### Screening crystals that contain cadmium by formation energy

We have 13 crystals that contain cadmium. We want one whose formation energy is -1.269 eV/atom, give or take 0.050 eV/atom. Candidates are calculated one by one with r2SCAN in VASP.

Below is the mean nearest-neighbour distance for each candidate. These values come from earlier calculations.

| candidate | mean nearest-neighbour distance (Å) |
|---|---|
| Cd4Sb2O (I4/mmm) | 2.470 |
| MgCd3O4 (Pm-3m) | 2.319 |
| Mg2TlCd (F-43m) | 3.120 |
| Cd2Pb2TeSe2S (Pc) | 2.802 |
| MgCd4HgSe3S3 (Cm) | 2.553 |
| LaCd (CsCl type) | 3.399 |
| CdSnO3 (Pnma) | 2.106 |
| Cd4SeS3 (P-43m) | 2.565 |
| GaInCdSiAs4 (I-4) | 2.447 |
| Cd4TeS3 (R-3m) | 2.780 |
| CdHgS2 (P-4m2) | 2.554 |
| ZnCd2HgTe4 (Pm) | 2.749 |
| ZnCd2O3 (P-6m2) | 2.183 |

In crystals that contain cadmium, mean nearest-neighbour distance and formation energy mostly move together. Those with a larger mean nearest-neighbour distance tend to have a higher formation energy. We choose with this in mind. We begin with Cd4SeS3. It gives -0.780 eV/atom. That is too high. So we pick a crystal with a smaller mean nearest-neighbour distance: ZnCd2O3, whose mean nearest-neighbour distance is 2.183 Å. It gives -1.252 eV/atom. This crystal meets the target of -1.269 eV/atom. The search is complete.